# Which of the crystals of three elements has the wanted elastic constant C11

Our goal is a crystal with an elastic constant C11 of 222.7 GPa, allowing 10.0 GPa either way. There are 11 crystals of three elements to choose from, and each calculation, done with PBE in the unnamed plane-wave code, covers one of them.

Here is the volume per atom of each candidate, taken from earlier calculations.

\begin{tabular}{lr}
\hline
candidate & volume per atom (Å³) \\
\hline
MgGeN2 (P3m1) & 12.3 \\
InNiCu2 (F-43m) & 13.9 \\
NbSiC2 (P6\_3mc) & 12.4 \\
Na3NbSe4 (I-43m) & 26.5 \\
Al5GaP6 (P31m) & 20.9 \\
HfPtBi (I4mm) & 22.8 \\
MgHfO3 (P4/mbm) & 12.5 \\
In4SbAs3 (P3m1) & 31.3 \\
YVO3 (cubic perovskite) & 11.2 \\
Hf3Ge3N8 (R-3m) & 12.0 \\
In5AsP4 (R3m) & 27.1 \\
\hline
\end{tabular}

For crystals of three elements, earlier results show the volume per atom and the elastic constant C11 mostly moving in opposite directions, so a larger volume per atom suggests a lower elastic constant C11. That guides our choice.

1. As a first try we take NbSiC2. The calculated elastic constant C11 is 359.0 GPa.
2. Too high a result points to a larger volume per atom, and HfPtBi, at 22.8 Å³, is calculated next, yielding 155.9 GPa.
3. Using a linear estimate through the last two points, we aim for a volume per atom of about 19.4 Å³. That leads us to Al5GaP6, with 20.9 Å³, and the result is 149.4 GPa.
4. So Al5GaP6 did not behave as the rule of thumb predicts. The volume per atom does not tell the whole story, but we continue the search. Since the result is too low, InNiCu2 comes next. Its volume per atom of 13.9 Å³ is smaller. The calculation gives 125.7 GPa.
5. This time the rule of thumb failed: InNiCu2 took us further from the target. The volume per atom alone does not decide the outcome. Since the result is too low, MgHfO3 comes next. Its volume per atom of 12.5 Å³ is smaller. The calculation gives 225.1 GPa.

This crystal meets the target, and we have found it after five runs.